### Identifying a crystal with the target minimum direct gap among crystals that contain tin

The aim is to find, among 13 crystals that contain tin, a crystal whose minimum direct gap is within 0.100 eV of 0.545 eV. Each candidate is calculated in turn with r2SCAN in the unnamed plane-wave code. The table lists the mean nearest-neighbour distance of each candidate from previous calculations.

| candidate | mean nearest-neighbour distance (Å) |
|---|---|
| Sr6SnO8 (Fm-3m) | 2.35 |
| Si5SnC6 (P3m1) | 1.90 |
| GeSnTe2 (R-3m) | 3.05 |
| TiFe2Sn (Heusler) | 2.59 |
| HfTiSn2O6 (I4mm) | 1.99 |
| ZrSnO4 (Pc) | 2.03 |
| ZnSnS2 (P-4m2) | 2.47 |
| CdSn5S6 (C2/m) | 2.75 |
| Zn3SnO4 (C2/m) | 2.11 |
| ZnSnSbAs (R3m) | 2.60 |
| Cd3Cu2Sn3O8 (C2) | 1.99 |
| MgSn3O4 (Cm) | 2.04 |
| GeSn5N8 (I-4) | 1.97 |

Among crystals that contain tin, a larger mean nearest-neighbour distance has mostly gone with a smaller minimum direct gap in earlier results. The choice is guided by this.

1. We start with ZnSnS2, whose minimum direct gap comes out as 1.353 eV.
2. Being too high, the result calls for a larger mean nearest-neighbour distance. CdSn5S6, with 2.75 Å, gives 0.537 eV.

This result is within tolerance of the target, so this is the crystal sought.